Which of 15 films with (11-20) faces has a surface energy of 1.880 J/m²? A deviation of up to 0.060 J/m² is accepted. The surface energy is computed with PET-OMAD-S+D3(BJ) in UPET, for one crystal after another.

Earlier calculations give the mean nearest-neighbour distance for every candidate. They are listed below.

<table>
<tr><th>candidate</th><th>crystal structure</th><th>film</th><th>mean nearest-neighbour distance (Å)</th></tr>
<tr><td>Hg5Te2Se2S(11-20)</td><td>R3m</td><td>6.6 Å</td><td>2.61</td></tr>
<tr><td>ZnCdSe2(11-20)</td><td>R3m</td><td>8.1 Å</td><td>2.44</td></tr>
<tr><td>ZnSiN2(11-20)</td><td>R3m</td><td>6.1 Å</td><td>1.74</td></tr>
<tr><td>Al3AsPN(11-20)</td><td>P3m1</td><td>7.3 Å</td><td>2.10</td></tr>
<tr><td>GaAlP2(11-20)</td><td>P3m1</td><td>11.5 Å</td><td>2.32</td></tr>
<tr><td>CdPbTeSe(11-20)</td><td>P3m1</td><td>4.6 Å</td><td>2.69</td></tr>
<tr><td>GaBPN(11-20)</td><td>R3m</td><td>9.6 Å</td><td>1.72</td></tr>
<tr><td>Cd2TeSe(11-20)</td><td>P3m1</td><td>6.6 Å</td><td>2.63</td></tr>
<tr><td>GaAlSb2(11-20)</td><td>R3m</td><td>10.9 Å</td><td>2.62</td></tr>
<tr><td>Mg3ZnO4(11-20)</td><td>R-3m</td><td>4.5 Å</td><td>2.03</td></tr>
<tr><td>AlBN2(11-20)</td><td>P3m1</td><td>10.0 Å</td><td>1.60</td></tr>
<tr><td>AlGa2As2P(11-20)</td><td>P3m1</td><td>5.9 Å</td><td>2.38</td></tr>
<tr><td>Al5AsP4(11-20)</td><td>R3m</td><td>5.9 Å</td><td>2.34</td></tr>
<tr><td>AlGaPN(11-20)</td><td>P3m1</td><td>3.5 Å</td><td>1.92</td></tr>
<tr><td>Al4InP5(11-20)</td><td>R3m</td><td>7.8 Å</td><td>2.34</td></tr>
</table>

In earlier results for films with (11-20) faces, the mean nearest-neighbour distance and the surface energy mostly move in opposite directions. Candidates with a larger mean nearest-neighbour distance are therefore expected to have a lower surface energy. This guides the choice. ZnCdSe2(11-20) is calculated first. It gives 0.558 J/m². The value falls short of the target. A crystal with a smaller mean nearest-neighbour distance is chosen next: GaBPN(11-20), at 1.72 Å. It gives 1.858 J/m². Its result matches the target of 1.880 J/m² within the tolerance. This crystal is the one sought.